## Matching a target density within a set of crystals of three elements

This section searches 10 crystals of three elements for a density of 2.51 g/cm³ within 0.20 g/cm³. Each candidate is calculated in turn with PBEsol in the unnamed code.

The table below lists the known mean atomic mass of every candidate.

| candidate | mean atomic mass (u) |
|---|---|
| LaY3O6 (P3m1) | 50.2 |
| CaMg14W (P-6m2) | 35.3 |
| Cs3CeF6 (Fm-3m) | 65.3 |
| Ga3SbN4 (Cm) | 48.4 |
| NbMnO4 (P2/c) | 35.3 |
| YAgSn (P-62m) | 105.2 |
| LiAlO2 (I-42d) | 16.5 |
| InAu2Pd (P4/mmm) | 153.8 |
| NbSiC2 (P6_3mc) | 36.3 |
| ScAlN2 (C2/m) | 25.0 |

Among crystals of three elements, a higher mean atomic mass mostly goes with a higher density, according to earlier results. The search uses this to pick the next candidate.

The first candidate is NbMnO4, and its density comes out as 5.52 g/cm³. To bring the result down, we take a crystal with a lower mean atomic mass, namely LiAlO2 at 16.5 u. Its result is 2.71 g/cm³. The result matches the target within the tolerance, which identifies this crystal as the one sought.